The aim is to find the biaxial strain in the (0001) plane at which the mean nearest-neighbour distance of TiMoTe2S2 (P-6m2) reaches 2.5658 Å, to within 0.0009 Å. The mean nearest-neighbour distance is calculated with LDA in CP2K 2026.2. Calculations are available only at the following settings: -1.5, -0.75, 0, +0.75 and +1.5 %.

A first calculation at -1.5 % gives 2.5576 Å.

The next run uses -0.75 % and gives 2.5614 Å. This choice follows from the value so far being too low, since stretching a crystal usually moves its atoms apart.

On a straight line through the two latest runs, the target falls at about +0.12 %. At 0 %, the nearest setting, the value is 2.5660 Å.

That is close enough to 2.5658 Å, and no further runs are made. In total three runs were needed.